Among 10 crystals of space group R-3 that contain oxygen, we look for a net spin moment per atom of 0.41 μB, with a tolerance of 0.02 μB. The net spin moment per atom is calculated with HSE06 in the unnamed plane-wave code, one crystal after another. From earlier calculations, the candidates have the following volumes per atom.

```json
[
  {"candidate": "La2MgMnO6", "volume per atom (Å³)": 11.56},
  {"candidate": "La2TiInO6", "volume per atom (Å³)": 13.18},
  {"candidate": "ZrNiO3", "volume per atom (Å³)": 11.38},
  {"candidate": "Ba2SrRuO6", "volume per atom (Å³)": 15.46},
  {"candidate": "CoSnO3", "volume per atom (Å³)": 11.38},
  {"candidate": "La2MnCdO6", "volume per atom (Å³)": 12.86},
  {"candidate": "CaLa2MnO6", "volume per atom (Å³)": 12.97},
  {"candidate": "La2InFeO6", "volume per atom (Å³)": 13.06},
  {"candidate": "La2MnZnO6", "volume per atom (Å³)": 11.75},
  {"candidate": "ZrCoO3", "volume per atom (Å³)": 11.63}
]
```

In earlier results for crystals of space group R-3 that contain oxygen, a larger volume per atom usually came with a smaller net spin moment per atom. The search makes use of this.

The search begins with La2MgMnO6. Its calculated net spin moment per atom is 0.30 μB. This is too low, so we go to a crystal with a smaller volume per atom: ZrNiO3, whose volume per atom is 11.38 Å³. It gives 0.40 μB. The search ends here, since this crystal is the one sought.